Among 9 crystals that contain hydrogen, I searched for one with a minimum direct gap within 0.200 eV of 5.760 eV, calculating the candidates one at a time with HSE06 in VASP. The structures used here were relaxed beforehand with PBEsol.

I already had the mean atomic mass for each candidate, as given below.

```
candidate             mean atomic mass (u)
LiAuH2S2 (Pm)                         45.0
BaAlSiH (P3m1)                        48.4
NaHO (P2_1/m)                         13.3
CaGeH6 (R-3)                          14.8
LiAgH2O2 (Pma2)                       24.8
Na2ScH4ClO4 (P4/nmm)                  16.2
NaAlH4 (I4_1/a)                        9.0
Mg3SbH3 (Pm-3m)                       28.2
Na2PtH4 (I4/mmm)                      35.0
```

For crystals that contain hydrogen, earlier results indicate that a higher mean atomic mass mostly goes with a smaller value of minimum direct gap, and I chose the candidates with this in mind.

1. For the first candidate, BaAlSiH, the minimum direct gap is 1.767 eV.
2. Too low, so I looked for a lower mean atomic mass and took CaGeH6 (14.8 u). The result is 2.836 eV.
3. The result lies below the target, so the next candidate was NaAlH4, with a lower mean atomic mass of 9.0 u. Its result is 5.886 eV.

This crystal meets the target of 5.760 eV, and I ended the search here.